## Crystals of the WC type: search for a given volume per atom

Goal: find among 11 crystals of the WC type a crystal whose volume per atom is 13.44 Å³, within 0.60 Å³. Each candidate was calculated separately with PBE+D3(BJ) in VASP 6.6.1.

The table below gives the known mean atomic mass of each candidate.

| candidate | mean atomic mass (u) |
|---|---|
| BiP | 120 |
| InAg | 111 |
| MoN | 55 |
| CdS | 72 |
| GaN | 42 |
| LuTe | 151 |
| GaAg | 89 |
| BP | 21 |
| InN | 64 |
| CdSe | 96 |
| SiC | 20 |

Earlier results had shown that, for crystals of the WC type, the mean atomic mass and volume per atom mostly rise together, a higher mean atomic mass going with a larger volume per atom. This informed the choice.

For LuTe, the first candidate, the result was 26.76 Å³.

This was too high, so a crystal with a lower mean atomic mass came next: InN, whose mean atomic mass is 64 u. It gave 13.23 Å³.

This crystal met 13.44 Å³, which ended the search after two runs.